Which of these 11 crystals with the zinc-blende structure reaches a refractive index of 3.093, within 0.070? Candidates are calculated singly with PBEsol in Quantum ESPRESSO 7.5.

Below, minimum direct gap for each candidate, taken from earlier calculations.

| candidate | minimum direct gap (eV) |
|---|---|
| GeC | 3.416 |
| AlAs | 1.897 |
| BAs | 3.258 |
| ScN | 2.358 |
| KBr | 4.374 |
| BeS | 5.536 |
| RbBr | 4.267 |
| BN | 8.858 |
| BeO | 7.462 |
| BeSe | 4.288 |
| CsCl | 4.775 |

Earlier results for crystals with the zinc-blende structure show that a larger minimum direct gap mostly goes with a lower refractive index. This guides the choice.

The search begins with BeS, giving 2.320.

Too low, so the next pick has a smaller minimum direct gap: GeC, 3.416 eV, giving 2.820.

The last two results, on a straight line, meet the target at a minimum direct gap of about 2.258 eV. Nearest among those left: ScN, 2.358 eV, giving 2.590.

ScN goes the wrong way, contrary to the rule of thumb. So minimum direct gap is not the whole story. We go on. Since the value is too low, AlAs follows, its minimum direct gap being smaller at 1.897 eV. It yields 3.098.

Its value matches 3.093 within the tolerance, so this is the crystal looked for.